Goal: an energy above the undeformed crystal of 0.9 meV/atom for CdSe (zinc blende), within 0.3 meV/atom, set by biaxial strain in the plane normal to [111]. All runs are r2SCAN calculations in the unnamed plane-wave code. The available settings are limited to -2.5, -2.08, -1.67, -1.25, -0.83 and -0.42 %. No other values can be run.

At -2.5 %, the result is 9.8 meV/atom.

The energy rises as the crystal is deformed further. As the value is too high, -1.25 % is the next setting to try. It gives 2.4 meV/atom.

Continuing in the same direction to -0.83 % gives 1.1 meV/atom.

This is close enough to 0.9 meV/atom. The search is complete.